To find which of 14 crystals of four elements has a formation energy of -0.70 eV/atom within 0.10 eV/atom, I calculated the candidates one by one with r2SCAN in GPAW.

For reference, the candidates and their volume per atom, known from earlier calculations, are:

| candidate | structure | volume per atom (Å³) |
|---|---|---|
| CsPbI2Cl | P4/mmm | 45.95 |
| Ga3AgAs2Te2 | P-4m2 | 26.54 |
| SnPb2SeS2 | I4/mmm | 26.75 |
| TiRu2BiO6 | R3 | 11.77 |
| K3MgCd2F9 | P-3m1 | 15.29 |
| VCu3Se2S2 | Cmm2 | 20.74 |
| Ti2TaPd3Ge3 | Amm2 | 15.64 |
| AgSbTeSe | I-4m2 | 25.85 |
| TiAl2PbO6 | P4/mmm | 10.02 |
| BaTiAl2O6 | P4/mmm | 10.37 |
| ZrHfCN | Cm | 12.31 |
| LuSc2AlN4 | I-4m2 | 11.28 |
| AlAgPtRh | Pmmm | 14.98 |
| HfTiSi2Ge2 | C2 | 15.94 |

Among crystals of four elements, a larger volume per atom has mostly gone with a higher formation energy in earlier results, and I chose candidates accordingly.

The first candidate is LuSc2AlN4, whose formation energy comes out as -1.80 eV/atom.

Because this is too low, I picked VCu3Se2S2 next, with a larger volume per atom (20.74 Å³). The calculation yields -0.66 eV/atom.

That is within the tolerance of the target, and I stopped the search at this crystal.